To establish the pressure that gives ZrHf5N6 (P-6m2) a density of 13.571 g/cm³ (tolerance 0.030 g/cm³), a series of AM05 calculations was performed with SIESTA 5.4.2. Runs are available at 0, 4, 8 and 16 GPa and at no other settings.

The search started at 0 GPa, where the value obtained was 12.863 g/cm³.

It is known that pressure raises the density. With the current value too low, the search moved to 8 GPa, where the result was 13.222 g/cm³.

A straight line through the last two points reaches the target at about 15.8 GPa. The nearest available setting is 16 GPa, which gave 13.551 g/cm³.

With this value inside the tolerance, the search was concluded.